FeCoN2 (P-4m2): finding the biaxial strain in the (001) plane that gives the wanted volume per atom

At what biaxial strain in the (001) plane does the volume per atom of FeCoN2 (P-4m2) reach 9.597 Å³, within 0.008 Å³? We answer this with PBE calculations in CP2K 2026.2. Pick from 0, +0.8, +1.6 and +2.4 %. Those are the only settings we can run.

First run: at 0 %, we get 9.547 Å³. With the value too low, we look to what we know: stretching a crystal usually gives it more volume. This points to +0.8 %, which gives 9.599 Å³. The search ends here, after two runs, since this result meets the target within the tolerance. To hit exactly 9.597 Å³, interpolation between the runs suggests about +0.769 %.